In this example, the question is which of 12 crystals of space group P-43m has a band gap of 0.60 eV, within 0.08 eV. We calculate the band gap for one candidate at a time, using PBE in SIESTA.

The table below collects the formation energy for all candidates, known from earlier calculations.

| candidate | formation energy (eV/atom) |
|---|---|
| Si7Ge | 0.01 |
| Si5C3 | 0.18 |
| V4Ni4Si3Sn | -0.22 |
| In4As3P | -0.24 |
| MoSi3C4 | 0.21 |
| Ga3AlAs4 | -0.40 |
| Al4As3P | -0.55 |
| Ca4GeBr4 | -1.48 |
| Sr4GeBr4 | -1.60 |
| ScAl3N4 | -1.55 |
| TaCu3S4 | -0.62 |
| Al4P3N | -0.69 |

For crystals of space group P-43m, earlier results show a common pattern: when the formation energy is higher, the band gap is mostly smaller. Let's use that to pick candidates.

As a first try, V4Ni4Si3Sn gives 0.00 eV. This is too low, so a crystal with a lower formation energy is taken next: TaCu3S4, with -0.62 eV/atom. It gives 1.95 eV. A straight line through the last two results puts the target at a formation energy of about -0.34 eV/atom. Among the crystals left, Ga3AlAs4 comes nearest (-0.40 eV/atom), and it gives 0.57 eV. This is the crystal we were looking for, so the search is finished.